Finding the pressure that sets the volume per atom of AlGaIn2Se6 (P-6m2)

The goal is a volume per atom of 23.848 Å³ for AlGaIn2Se6 (P-6m2), within 0.030 Å³. We vary the pressure and calculate with PET-MAD-S 1.6+D3(BJ) in UPET. Calculations are available only at 0, 0.5, 1 and 1.5 GPa.

At 0 GPa, the result is 24.186 Å³. The current result is too high. It is known that pressure lowers the volume per atom. The search therefore moves to 1 GPa, which gives 23.842 Å³. The tolerance is met, and the search ends here.